### Control of the lattice parameter b of Ga3AlN4 (Cmmm) by share of N replaced by C

We sought the share of N replaced by C at which the lattice parameter b of Ga3AlN4 (Cmmm) reaches 8.4315 Å, within 0.0060 Å, using PET-OMat-S+D3(BJ) calculations in UPET. Calculations are available only at 0, 6.25, 12.5 and 25 %.

The initial run at 6.25 % resulted in 8.4120 Å. The result fell short of the target. A second run at 25 % was needed to see which way to move, and it gave 8.4996 Å. A linear estimate from the last two runs places the target near 10.4 %. We used the nearest available setting, 12.5 %, and obtained 8.4327 Å. This lies within the tolerance of the target value. No further runs are needed.

The runs described in this section are listed below in the order of execution.

```
share replaced (%)   b (Å)
6.25                8.4120
25                  8.4996
12.5                8.4327
```